## Finding a crystal with a given ionisation energy among films with (11-20) faces

We searched 12 films with (11-20) faces for one with an ionisation energy of 5.384 eV, within 0.100 eV. Each candidate was calculated in turn with PBE in VASP.

Earlier calculations give the band gap of every candidate. These values are listed below.

| candidate | crystal structure | film | band gap (eV) |
|---|---|---|---|
| In2SbP(11-20) | P3m1 | 6.7 Å | 0.73 |
| Y2ScAlN4(11-20) | R3m | 8.2 Å | 0.66 |
| Cs2O(11-20) | R-3m | 10.6 Å | 0.54 |
| NaSbSeS(11-20) | R3m | 8.1 Å | 1.48 |
| Ga2O3(11-20) | R-3 | 5.1 Å | 2.10 |
| Li2ICl(11-20) | R-3m | 8.0 Å | 3.94 |
| Hg2TeSe(11-20) | R3m | 6.9 Å | 0.66 |
| CsNaF2(11-20) | R-3m | 9.5 Å | 4.43 |
| Al5B5P2N8(11-20) | – | 7 Å, P at the surface | 1.69 |
| CdPb3S4(11-20) | R-3m | 4.2 Å | 2.02 |
| CdSnSb2(11-20) | R3m | 4.7 Å | 0.71 |
| GaAl3N4(11-20) | R-3m | 5.8 Å | 0.27 |

For films with (11-20) faces, earlier results show that the ionisation energy is mostly higher where the band gap is larger. The search made use of this.

NaSbSeS(11-20) was calculated first. It gives 4.505 eV. The result falls short of the target. Ga2O3(11-20), with its larger band gap of 2.10 eV, gives 7.177 eV. A straight line through the last two results points to a band gap near 1.68 eV. The nearest candidate left is Al5B5P2N8(11-20) (1.69 eV), and it gives 5.306 eV. Its value matches 5.384 eV within the tolerance, so this crystal is the one we looked for.